The question here is which share of Se replaced by S gives GaSe (single layer) a band gap of 3.28 eV, within 0.10 eV. It is answered by a series of GLLB-SC calculations in GPAW. All structures had first been relaxed using PBE, and these calculations start from the relaxed geometries. Calculations are available only at the settings 0, 16.7, 66.7, 83.3 and 100 %.

The first run, at 0 %, gives 2.90 eV. The result of the first run, made at an end of the range, is too low. Only settings on one side are left, and 16.7 % comes next, giving 2.97 eV. A linear estimate from the last two results places the target near 91 %. The closest setting that can be used is 83.3 %, and it yields 3.57 eV. A straight line through the last two runs reaches the target at about 51 %. The nearest available setting is 66.7 %, which gives 3.45 eV. Between the neighbouring settings 16.7 % and 66.7 %, the result passes the target of 3.28 eV, but neither setting gives a value within the tolerance. The closest result, 3.45 eV, belongs to 66.7 %. A linear estimate between the two puts the target at about 49 %.